Question: which pressure gives ZrWSnSe6 (P3m1) a lattice parameter a of 3.57 Å, to within 0.01 Å? Runs with VASP at the rev-vdW-DF2 level settle it. No setting other than 0, 2, 4 and 6 GPa can be run.

First result: 3.67 Å, at 0 GPa. 4 GPa is run next, because the value is too high and pressure usually shortens the lattice parameters. It gives 3.60 Å. A linear estimate from the last two runs puts the target at about 5.7 GPa, so we run the closest setting, 6 GPa, and get 3.57 Å. That matches 3.57 Å within tolerance, so the search stops here, after three runs.